Among 12 crystals of space group Cc, one with a formation energy of -1.63 eV/atom is wanted, to within 0.08 eV/atom. The formation energy is obtained for each candidate in turn with r2SCAN, using VASP.

Previous calculations give the volume per atom for each of the candidates. These values are set out in the table that follows.

```
candidate   volume per atom (Å³)
Ti2N2O                    10.474
SiGeSnO6                  12.674
GaIn3N4                   14.495
YZnSiN3                   12.356
AlInS3                    24.561
AgHgSbS3                  24.126
MgZnSiGeO6                10.971
Na4GeO3                   15.060
Al3BP4                    18.064
In2S3                     26.344
Ga2TeSeS                  27.520
GaAl3N4                   10.645
```

Earlier results for crystals of space group Cc show that those with a larger volume per atom mostly have a higher formation energy. This trend, which holds for crystals of space group Cc, guides the choice of candidates.

The first calculation, for Al3BP4, yields -0.52 eV/atom. The result is above the target, which points to a crystal with a smaller volume per atom. Ti2N2O, whose volume per atom is 10.474 Å³, gives -2.13 eV/atom. Joining the last two results by a straight line gives a volume per atom of about 12.831 Å³ for the target. SiGeSnO6, with 12.674 Å³, is the closest of those remaining and gives -2.20 eV/atom. The result for SiGeSnO6 moved away from the target, against the rule of thumb, so volume per atom is not all that counts. The search continues. Since the result falls short of the target, Na4GeO3 is chosen next for its larger volume per atom of 15.060 Å³. Its value is -1.62 eV/atom. Being within the tolerance, this crystal satisfies the search, and no further candidates are examined.